# Identifying a crystal among crystals of space group I4/mmm with a required maximum atomic spin moment

This brief records a search among 12 crystals of space group I4/mmm for a maximum atomic spin moment of 3.66 μB (tolerance 0.20 μB). Each candidate is calculated in turn with VASP at the PBE+U level. Earlier calculations provide the volume per atom for every candidate, as given in the following table.

| candidate | volume per atom (Å³) |
|---|---|
| Li2La2V3O10 | 11.8 |
| Mn2Tl3F7 | 17.5 |
| K2La2V3O10 | 13.3 |
| BaLu2MnF10 | 13.2 |
| GdNb2CuPd8 | 16.3 |
| Ba2FeReO6 | 13.8 |
| Ba2GdWO6 | 15.8 |
| Sr2FeRuO6 | 12.4 |
| Na2La2V3O10 | 12.5 |
| K2NaMn2F7 | 16.1 |
| RbNa2Ni2F7 | 13.7 |
| Li5Ni2O2F5 | 8.8 |

In earlier results for crystals of space group I4/mmm, the volume per atom and the maximum atomic spin moment mostly rise together, so that a larger volume per atom tends to accompany a larger maximum atomic spin moment. This informs the choice of candidate.

1. The first candidate is GdNb2CuPd8, with a maximum atomic spin moment of 6.91 μB.
2. The value lies above the target. Moving to a smaller volume per atom, the next choice is Na2La2V3O10 (volume per atom: 12.5 Å³), with the result 1.01 μB.
3. On a linear estimate from the last two results, a volume per atom of roughly 14.2 Å³ is required. The nearest remaining candidate is Ba2FeReO6, at 13.8 Å³, which yields 3.73 μB.

This is the crystal that was sought, and the search ends here.